**Target volume per atom of BAs (zinc blende): search over pressure**

Runs with PBEsol in GPAW determine at which pressure the volume per atom of BAs (zinc blende) comes to 12.901 Å³, within 0.060 Å³. The settings open to calculation are 0, 4, 8, 12 and 16 GPa, and no others.

A first run at 0 GPa yields 13.604 Å³.

The value so far is too high. Since pressure lowers the volume per atom, the next run uses 8 GPa, which gives 12.931 Å³. The result is within the tolerance, and the search stops.